## Mean nearest-neighbour distance of CaH2 (fluorite) as a function of pressure

For CaH2 (fluorite), the pressure that gives a mean nearest-neighbour distance of 2.2591 Å within 0.0030 Å is determined with PBEsol, using GPAW. Runs are restricted to 0, 1.5, 3 and 4.5 GPa.

The initial calculation is performed at 0 GPa and yields 2.3228 Å. Because pressure usually brings the atoms closer together, and the value so far is too high, the search was moved to 1.5 GPa. A value of 2.2995 Å was found. The last two runs, joined by a straight line, point to about 4.1 GPa. The nearest setting that can be used is 4.5 GPa, where 2.2600 Å is found. The tolerance is met, and the search is concluded after three runs.